Tuning the Debye temperature of SiGe (wurtzite) by biaxial strain in the (0001) plane

For SiGe (wurtzite), we search for the biaxial strain in the (0001) plane that gives a Debye temperature of 453 K within 1 K. The runs use PBEsol in Quantum ESPRESSO. Calculations are available only at 0, +1.2, +2.4 and +3.6 %.

At +2.4 %, the result is 436 K.

The value lies below the target. A second run, at 0 %, gives 453 K and shows the direction. This is within the tolerance of the target, so the search stops.